Finding the biaxial strain in its plane that gives BiSbSe3 (single layer) the wanted electron affinity

We look for the biaxial strain in its plane at which BiSbSe3 (single layer) has an electron affinity of 5.688 eV, within 0.030 eV, and run WC calculations in GPAW 26.7.0 to find it. All structures come from a prior relaxation with PBEsol. We pick the answer from 0, +1.2, +2.4 and +4.8 %, because those are the only settings we can run.

We begin with +2.4 %, which gives 5.372 eV. The result falls short, and a single run does not tell us which way to move. A run at +1.2 % gives 5.205 eV.

A straight line through the last two points meets the target at roughly +4.7 %. At +4.8 %, the nearest setting, we get 5.676 eV. This lies within the tolerance, so the search stops here after three runs.